# Search over pressure for a chosen lattice parameter c in Si7Ge3 (R3m)

Question: at which pressure does the lattice parameter c of Si7Ge3 (R3m) reach 47.00 Å, within 0.05 Å? Answered by calculations with MACE-MPA-0 in MACE 0.3.16. Runs can be set up at 0, 1.5, 3 and 6 GPa. Intermediate settings are not possible.

The first calculation, at 0 GPa, yields 47.98 Å. So far the value is too high. The next run uses 3 GPa, chosen because pressure usually shortens the lattice parameters. It gives 47.44 Å. A linear estimate gives about 5.4 GPa. Run at 6 GPa, nearest possible: 46.98 Å. That meets the target 47.00 Å within tolerance. Search stopped after three runs.